Determination of the share of Cd replaced by Zn at which MgCdTe2 (R3m) attains a target density

The share of Cd replaced by Zn at which the density of MgCdTe2 (R3m) reaches 4.772 g/cm³, within 0.006 g/cm³, was sought by calculations at the PBEsol level with VASP. Only the settings 0, 25, 50, 75 and 100 % can be used for the runs.

The search was started at 100 %. The result was 4.677 g/cm³. A value below the target was obtained in the first run, which used a setting at one end of the range. The search is therefore continued on the one remaining side, with 50 %. The result is 4.753 g/cm³. Although the change was in the right direction, it was insufficient. A run at 25 %, further on, yielded 4.785 g/cm³. No setting is found that meets the tolerance. The results for the neighbouring settings 25 % and 50 % enclose the target of 4.772 g/cm³ without reaching it closely enough. The best result, 4.785 g/cm³, is recorded for 25 %. Linear interpolation gives about 35 % as the point where the target would be met.